**Density of W3MoSe4S4 (Cm) tuned by biaxial strain in the (100) plane**

Task: find the biaxial strain in the (100) plane at which the density of W3MoSe4S4 (Cm) reached 8.26 g/cm³, within 0.02 g/cm³. Calculations were run with GFN1-xTB in tblite. Settings available for the runs: -1.6, -0.8, 0, +0.8 and +1.6 %. Nothing in between could be run.

Started at 0 %. Result: 8.37 g/cm³.

So far the result was too high. It is known that stretching a crystal usually lowers its density. On that basis +0.8 % was chosen next. It gave 8.26 g/cm³.

That met the target within the tolerance. The search was closed after two runs.